The task is to find the thickness of a hydrogen-capped film with (110) faces at which SiGe (zinc blende) has an electron affinity of 3.199 eV, within 0.030 eV. Calculations with HSE06, run in VASP, provide the answer. These calculations start from structures that had already been relaxed with PBEsol. The available runs cover 3.9, 5.9, 7.9 and 9.8 Å and nothing in between.

The first run, at 7.9 Å, gives 3.091 eV. The value is below the target. One point gives no direction, so we try 5.9 Å next and get 2.912 eV.

That step went the wrong way, so the next run lies on the other side, at 9.8 Å. It gives 3.193 eV. This result falls inside the tolerance, and the search stops here.

The table below lists every run described above, in the order in which it was made.

| thickness (Å) | electron affinity (eV) |
|---|---|
| 7.9 | 3.091 |
| 5.9 | 2.912 |
| 9.8 | 3.193 |